Among 14 crystals that contain selenium, the aim was to find one whose volume per atom is 22.32 Å³, give or take 0.40 Å³. Each candidate was calculated in turn with PBE, using CP2K.

The mean atomic mass of every candidate is already known and is listed below.

```
candidate      structure  mean atomic mass (u)
Sn2PbSe3           P-3m1                   114
Cd2TeSe             R-3m                   108
SnBi2Se3            Immm                   129
LiAgSe            P4/mmm                    65
Hg8Te3Se2S3           Pm                   140
ScBSe3             I-4m2                    59
LiNbSe3             C2/m                    67
GeSe         zinc blende                    76
ZrSe2             P2_1/c                    83
Cd2SeS              R-3m                    84
NbWSe4              Cmmm                    99
Zn2SeS               R3m                    60
Pb3Se2S           I4/mmm                   135
CrAgSe2              R3m                    79
```

I chose candidates with one trend in mind: in earlier results for crystals that contain selenium, those with a higher mean atomic mass tend to have a larger volume per atom. First up was NbWSe4, at 22.80 Å³. With the result too high, I turned to Cd2SeS, which has a lower mean atomic mass (84 u), and obtained 22.31 Å³. So this is the crystal in question, and the search ended after two runs.